**Screening crystals that contain niobium for one particular mean nearest-neighbour distance**

Here are 12 crystals that contain niobium. We want one whose mean nearest-neighbour distance comes to 2.820 Å, within 0.040 Å. Candidates are calculated one after another with PBEsol in Quantum ESPRESSO 7.5. The following table lists the known mean atomic mass of each candidate:

| candidate | structure | mean atomic mass (u) |
|---|---|---|
| NbMo2N3 | P-3m1 | 54.47 |
| Ba4Nb2O9 | P6_3/m | 58.61 |
| NbSiC2 | P-4m2 | 36.25 |
| Mg2ScNbO6 | Pmm2 | 28.25 |
| TaNb2CN2 | Immm | 67.80 |
| TaNb7 | I4/mmm | 103.91 |
| ZrNbO4 | P-4m2 | 41.35 |
| Nb7Mo | I4/mmm | 93.29 |
| HfNbB4 | Pmmm | 52.44 |
| NbGaCo2 | P4/mmm | 70.12 |
| NbCrAlC | P-6m2 | 45.97 |
| TaNbO5 | Cmcm | 50.55 |

For crystals that contain niobium, the mean atomic mass and the mean nearest-neighbour distance tend to rise together. Earlier results show that a higher mean atomic mass mostly means a larger mean nearest-neighbour distance. The search follows that hint.

The first calculation is for NbCrAlC. It yields 2.212 Å. The result is too low. The next pick is Nb7Mo, with a higher mean atomic mass of 93.29 u. It returns 2.807 Å. This crystal matches 2.820 Å closely enough. The search is over.